With rev-vdW-DF2 in VASP, 12 crystals that contain selenium are calculated one at a time until a density within 0.10 g/cm³ of 5.89 g/cm³ is found.

Already available for all candidates is the mean atomic mass, tabulated below.

```
candidate,mean atomic mass (u)
PdReTe2Se2 (Pm),117.6
WMoSe4 (Amm2),99.3
MoTeSe (P-3m1),100.8
Ge2SnSb2Se6 (R3m),89.2
BiSbTeSe2 (P2/m),123.3
ZrHf2Se6 (C2/m),102.4
HfPtSe4 (C2/m),114.9
SnSe2 (Fd-3m),92.2
HfTaSe2S2 (P2/m),96.9
Ti2Te3Se (P3m1),92.9
Sb2Se3 (Pnma),96.1
ScGeSbTeSe3 (Pm),86.3
```

The choice is guided by earlier results for crystals that contain selenium: in most of them, a higher mean atomic mass is accompanied by a higher density.

Candidate 1: PdReTe2Se2. Result: 8.61 g/cm³. Too high. Moving to a lower mean atomic mass, the search takes Ge2SnSb2Se6, whose mean atomic mass is 89.2 u, and obtains 5.70 g/cm³. Estimate (straight line through the last two results): mean atomic mass about 91.1 u. Nearest remaining: SnSe2 (92.2 u). Result: 5.68 g/cm³. SnSe2 does not follow the working rule: its result lies further from the target. The mean atomic mass cannot be the whole story, so the search proceeds. Since the value lies below the target, Ti2Te3Se is chosen for its higher mean atomic mass of 92.9 u. Its result is 5.93 g/cm³. This crystal meets the target of 5.89 g/cm³, which concludes the search after four runs.